For Pt (fcc), we look for the share of Pt replaced by Au that gives a Young's modulus of 27.8 GPa within 6.0 GPa. The Young's modulus is calculated with SevenNet-l3i5, using SevenNet. Only the following settings can be used in a run: 0, 12.5, 50, 75 and 100 %.

At 75 %, the first run gives 82.0 GPa. Too high. A single run does not say which way to change the setting, so the next run is at 50 %. It gives 111.3 GPa. The result moved away from the target. So we go to the other side, to 100 %, and get 28.9 GPa. This is within the tolerance, so the search ends.